We search 10 aluminium vacancies for a defect formation energy of 2.685 eV within 0.400 eV. The defect formation energy of each candidate is calculated separately with PBEsol in VASP 6.6.1.

The table below gives the outward shift of the neighbours of each candidate. All values come from earlier calculations.

\begin{tabular}{lrrr}
\hline
candidate & crystal structure & defect & mean outward shift of neighbours (Å) \\
\hline
TiAl4Mo & Amm2 & Al vacancy (site 2 of 4), −1\% biaxial strain in the (010) plane, cell of 35 atoms & -0.040 \\
Ba2TaAlO6 & Fm-3m & Al vacancy, cell of 39 atoms & 0.095 \\
AlInAs2 & Pmn2\_1 & Al vacancy, cell of 31 atoms & -0.244 \\
Al4PN3 & P3m1 & Al vacancy (site 4 of 4), cell of 31 atoms & 0.185 \\
TiAlNi2 & Heusler & Al vacancy, cell of 31 atoms & -0.011 \\
Y2ScAlO6 & R-3 & Al vacancy, cell of 39 atoms & 0.155 \\
ScAlN2 & R-3m & Al vacancy, cell of 27 atoms & 0.152 \\
Al6Pt6W & Cm & Al vacancy (site 2 of 4), cell of 25 atoms & -0.043 \\
AlInO3 & R32 & Al vacancy, cell of 39 atoms & 0.225 \\
Sc3Al2N5 & R-3m & Al vacancy, cell of 39 atoms & 0.115 \\
\hline
\end{tabular}

The choice of candidates is guided by earlier results for aluminium vacancies. In these, the defect formation energy is mostly higher when the outward shift of the neighbours is larger.

The first calculation, for the Al vacancy in AlInO3, gives 11.905 eV.

Too high a result calls for a smaller outward shift of the neighbours. The candidate the Al vacancy in Al6Pt6W, at -0.043 Å, gives 2.692 eV.

This value is within the tolerance. The search ends with this crystal, after two runs.